**Finding the biaxial strain in the (001) plane that gives Si4GeC3 (Pm) the wanted strain normal to the plane**

For Si4GeC3 (Pm), I look for the biaxial strain in the (001) plane that brings the strain normal to the plane to −1.222 %, with a tolerance of 0.100 %. Each run is a PBEsol calculation in the unnamed plane-wave code. I can only run the calculation at the following settings: -2, -1, +1 and +2 %.

I begin at −1 %, which gives 0.781 %.
My result is too high at this point. Since a crystal that is stretched in a plane usually gets thinner across it, the next setting should be +2 %. It gives −1.223 %.
That is close enough to the target of −1.222 %, and I stop after two runs.